## NaCoO2 (R-3m): locating a target basal-plane lattice thermal conductivity at 300 K as a function of pressure

The pressure at which the basal-plane lattice thermal conductivity at 300 K of NaCoO2 (R-3m) reaches 62.04 W/(m K), within 1.00 W/(m K), is determined from PET-OMAD-S calculations performed with UPET. Only the settings 0, 2.5, 5, 7.5 and 10 GPa were accessible to the calculations.

At 0 GPa, a value of 40.77 W/(m K) is obtained. The value from the first run at an extreme setting was found to be too low, which left settings on one side only. 2.5 GPa was taken next and gave 44.08 W/(m K). Since the target has not yet been reached, the setting is moved further in the same direction to 5 GPa, where 48.03 W/(m K) is obtained. Proceeding further in the same direction, a calculation at 7.5 GPa is performed and gives 54.93 W/(m K). From a straight line through the two most recent results, the target is expected at about 10.1 GPa. At 10 GPa, the nearest available setting, 61.92 W/(m K) is obtained. The target of 62.04 W/(m K) is thus met within the tolerance, and no further runs were required.